**Which of the crystals of space group R-3m that contain sulfur reaches the wanted band gap?**

This page follows a search among 16 crystals of space group R-3m that contain sulfur for a band gap of 1.46 eV, within 0.10 eV. Each candidate gets its own r2SCAN calculation in GPAW. All structures come from a prior relaxation with PBEsol.

The table lists the mean atomic mass of each candidate, which is already known.

| candidate | mean atomic mass (u) |
|---|---|
| SrMgS2 | 44.01 |
| MgS2 | 29.48 |
| KYS2 | 48.03 |
| RbLuS2 | 81.14 |
| ZnPbS2 | 84.17 |
| Zn2SeS | 60.45 |
| Pb2SeS | 131.36 |
| YAgS2 | 65.22 |
| NaBiS2 | 74.02 |
| BaSnS2 | 80.04 |
| PtSn3S8 | 67.31 |
| NaYS2 | 44.00 |
| PbSnS2 | 97.51 |
| Mg2SeS | 39.91 |
| CdPbS2 | 95.93 |
| MgPbS2 | 73.91 |

For crystals of space group R-3m that contain sulfur, earlier results link a higher mean atomic mass to a smaller band gap in most cases, and we pick candidates accordingly.

Our first calculation, for KYS2, yields 2.70 eV. This is too high, so we move to a crystal with a higher mean atomic mass: BaSnS2, with 80.04 u. It gives 1.55 eV. This crystal matches the target of 1.46 eV, and the search ends.